### Share of Se replaced by As as a control parameter for the lattice parameter a of MgZn4Te2Se3 (Cm)

The lattice parameter a of MgZn4Te2Se3 (Cm) was calculated with UPET at the PET-OMAD-S level for several values of the share of Se replaced by As, until a value of 13.7609 Å was reached within 0.0006 Å. No runs are possible at settings other than 0, 6.67, 11.11 and 16.67 %.

A first run at 16.67 % gave 13.7620 Å. The first run sat at the edge of the available settings and exceeded the target. The search therefore moved inward to 11.11 %, where the result was 13.7606 Å. The target of 13.7609 Å is thus met within the tolerance, and the search was concluded after two runs.